### GaInTeSe (Fmmm) and biaxial strain in the (001) plane: a step-by-step search for a wanted mean nearest-neighbour distance

Here we search for the biaxial strain in the (001) plane that brings the mean nearest-neighbour distance of GaInTeSe (Fmmm) to 2.715 Å, to within 0.001 Å. Each trial is a calculation with PET-MAD-S 1.6 in UPET. Only 0, +0.75, +1.5 and +2.25 % are available as settings for the runs, and any answer must be chosen from among them.

The first run is made at 0 % and gives a value of 2.698 Å. Because the current value is too low, we need to push it the other way. Here a basic physical fact helps: stretching a crystal usually moves its atoms apart. Following it, we choose +0.75 % and obtain 2.706 Å. A straight line through the last two runs reaches the target at about +1.59 %. The nearest setting available is +1.5 %, and it gives 2.715 Å. This is close enough to 2.715 Å to count as a match, so no further runs are needed. In total we made three runs.

All the runs from this walk-through are gathered in the next table, listed from first to last.

```
strain (%)  mean nearest-neighbour distance (Å)
0                                         2.698
0.75                                      2.706
1.5                                       2.715
```